**Target mean nearest-neighbour distance of Al2PN (R3m) by varying the share of Al replaced by In**

Using SevenNet and SevenNet-l3i5, we sought the share of Al replaced by In at which the mean nearest-neighbour distance of Al2PN (R3m) comes to 2.0613 Å, with a tolerance of 0.0100 Å. We can run at 0, 25, 62.5, 75 and 100 % and at no other setting.

The run at 100 % comes first and gives 2.2903 Å.

With the first run at an extreme setting and its value too high, the search can only continue to one side. 62.5 % gives 2.1311 Å.

The step helped but fell short. A run further on, at 25 %, gives 2.0667 Å.

The target, 2.0613 Å, is met within tolerance, and the search ends.